Which pressure brings the lattice parameter b of TaNb4CN4 (Amm2) to 2.963 Å? We accept anything within 0.002 Å. To find out, we run PET-OMat-S in UPET. Nothing between the listed points is computed. The available settings are 0, 4, 8 and 12 GPa.

The first run is at 0 GPa. It gives 2.989 Å.

The value came out too high. What we know is that pressure usually shortens the lattice parameters. So 4 GPa is the sensible next step. It gives 2.976 Å.

Draw a straight line through the last two runs. It hits the target at about 8.0 GPa. The nearest setting we can use is 8 GPa, and it gives 2.963 Å.

That does it. At 8 GPa we get 2.963 Å, which counts as 2.963 Å. We needed three runs.